Adjusting the share of V replaced by Cr to set the mean nearest-neighbour distance of V2Te3 (R-3)

Using VASP 6.6.1 with PBE, we search for the share of V replaced by Cr at which the mean nearest-neighbour distance of V2Te3 (R-3) comes to 2.752 Å within 0.001 Å. The calculations are limited to a fixed set of settings, namely 0, 25, 50, 75 and 100 %.

Our first run is at 50 % and gives 2.745 Å. Since the result is too low and the direction is not yet known, a second run at 25 % is needed. It yields 2.748 Å. Going the right way, but not yet far enough, we take the next run at 0 % and obtain 2.752 Å. That is within the tolerance, so the search stops here.